For TlClO4 (F-43m), the density is to be brought to 4.248 g/cm³, within 0.005 g/cm³, by choice of biaxial strain in the (110) plane. Each run is a calculation with PBE in VASP 6.6.1. The calculations are restricted to the settings 0, +0.75, +1.5 and +2.25 %.

At +1.5 %, the first run yields 4.211 g/cm³. With the value too low, the next setting is chosen on the side indicated by physics: stretching a crystal usually lowers its density. This gives +0.75 %, with the result 4.245 g/cm³. This meets the target 4.248 g/cm³ within the tolerance. The search ends, having taken two runs.